## A survey of crystals that contain silver for a chosen density of states near the Fermi level

Calculations with TM in VASP are used to identify which of 10 crystals that contain silver reaches a density of states near the Fermi level of 0.247 states/eV per atom, within 0.010 states/eV per atom, by taking the candidates one at a time. Each candidate's volume per atom is available from earlier calculations, and the table that follows sets these values side by side.

| candidate | structure | volume per atom (Å³) |
|---|---|---|
| AgPd2Sn | P4/mmm | 16.45 |
| CuAg2 | I4/mmm | 14.99 |
| Ag3Sn | Pmmn | 18.16 |
| NbCo2Ag | Heusler | 13.35 |
| In3NiAg | P3m1 | 19.34 |
| AgPd3 | Cmmm | 15.17 |
| MgAgSb | half-Heusler | 22.46 |
| Cu3Ag | Cmmm | 12.76 |
| CaAg2Ge2 | I4/mmm | 19.82 |
| NiCuAg2Sn2 | Immm | 17.34 |

Among crystals that contain silver, a larger volume per atom has mostly gone together with a lower density of states near the Fermi level in earlier results, and the search uses this to decide which candidate to try.

The search begins with NiCuAg2Sn2, which yields 0.444 states/eV per atom. That result is too high, so a crystal with a larger volume per atom comes next: In3NiAg, whose volume per atom is 19.34 Å³. It gives 0.229 states/eV per atom. Because the last value is too low, the next candidate should have a smaller volume per atom. Ag3Sn, at 18.16 Å³, is chosen and yields 0.249 states/eV per atom. Because this result meets the target of 0.247 states/eV per atom within the tolerance, this crystal is the one the search was after.